Our question is simple to state: what pressure brings the mean nearest-neighbour distance of NaTaO3 (cubic perovskite) to 2.0850 Å, to within 0.0020 Å? Calculations with r2SCAN+D3(BJ)-ATM+SOC in the unnamed code will tell us. Runs are available at 0, 4, 8 and 16 GPa and at no other settings.

To begin, we try 0 GPa. The result is 2.1316 Å. Our current value is too high. Because pressure usually brings the atoms closer together, the next run uses 4 GPa, and the result is 2.1190 Å.

A linear estimate from the last two runs points to about 14.8 GPa. The nearest setting available is 16 GPa, and there the result is 2.0862 Å. This result is close enough to the target, so the search stops after three runs.

To close this part, the following table gathers all the runs in the order they were carried out.

```
pressure (GPa)  mean nearest-neighbour distance (Å)
0                                            2.1316
4                                            2.1190
16                                           2.0862
```